The aim was a volume per atom of 17.86 Å³ for NbW2MoS8 (P3m1), to within 0.04 Å³, by adjusting the biaxial strain in the (0001) plane. The calculations used PBE+D3(BJ) in VASP 6.6.1. Please keep in mind that only -0.8, 0, +0.8 and +1.6 % can be computed. Intermediate settings are not accessible.

At +1.6 %, the calculation gives 18.11 Å³.

At this point the result is too high. It is known that stretching a crystal usually gives it more volume, so the search moves to +0.8 %. This gives 17.87 Å³.

At +0.8 %, the result of 17.87 Å³ meets the target of 17.86 Å³. This took two runs.